Search across 11 crystals of space group P2/m. Target band gap: 1.72 eV ± 0.06 eV. Each candidate is run with PBEsol in ABINIT.

Earlier calculations supply formation energy for all candidates, listed below.

| candidate | formation energy (eV/atom) |
|---|---|
| Sc3Ga2InN6 | -1.02 |
| CaSc2Te2Se2 | -1.55 |
| ScAlGaInN4 | -0.81 |
| WMo5 | -0.01 |
| ScInCu2O4 | -1.75 |
| AlInCu2O4 | -1.57 |
| ScInN2 | -0.94 |
| HfGeSn2O8 | -2.15 |
| ScAlCu2O4 | -2.22 |
| AlGaCu2O4 | -1.74 |
| FeRuS4 | -0.67 |

Among crystals of space group P2/m, earlier results link a higher formation energy to a smaller band gap in most cases. The search uses this to pick the next candidate.

1. The first crystal calculated is ScAlCu2O4, with a band gap of 1.98 eV.
2. The result is above target, so AlGaCu2O4, with a higher formation energy of -1.74 eV/atom, is next. It gives 1.44 eV.
3. Line through the last two results: formation energy ≈ -1.99 eV/atom. Nearest candidate left is HfGeSn2O8 at -2.15 eV/atom. It gives 1.47 eV.

Search closed without a match. From the results so far and the selection rule, the wanted crystal should have a formation energy between -2.22 eV/atom and -2.15 eV/atom, but none of the untried candidates falls in that range. Closest result: 1.47 eV for HfGeSn2O8.